Search over share of Se replaced by S for Bi2Se3 (Pnma), target lattice parameter an 11.717 Å within 0.020 Å, using PBEsol in the unnamed plane-wave code. The settings are limited to 0, 33.3, 66.7, 83.3 and 100 %.

First run at 83.3 %: 11.305 Å.
The value is below target. One run does not show which way to go, so 100 % is tried next, giving 11.189 Å.
A straight line through the last two runs reaches the target near 24 %. The nearest available setting is 33.3 %, which gives 11.665 Å.
Right direction, not far enough. Next 0 %: 11.717 Å.
The target of 11.717 Å is met within tolerance, so the search stops here.